The search covers 12 crystals with the rock-salt structure. Its aim is a lattice parameter a of 5.36 Å, within 0.03 Å. Each step is one calculation with LDA in CP2K.

For each candidate, the mean atomic mass is known in advance:

| candidate | mean atomic mass (u) |
|---|---|
| ZnO | 40.7 |
| TiSi | 38.0 |
| ScS | 38.5 |
| InSe | 96.9 |
| GeSn | 95.7 |
| ScSe | 62.0 |
| InS | 73.4 |
| AgBr | 93.9 |
| InF | 66.9 |
| InTe | 121.2 |
| YSe | 83.9 |
| TiP | 39.4 |

The choice of candidate follows a rule for crystals with the rock-salt structure. In earlier results, a higher mean atomic mass mostly came with a larger lattice parameter a.

1. For ScS, the first candidate, the lattice parameter a is 5.09 Å.
2. The value is too low. The search moves to a higher mean atomic mass. For ScSe, with 62.0 u, the result is 5.34 Å.

The result for ScSe is 5.34 Å. This satisfies the target. In total, two runs were needed.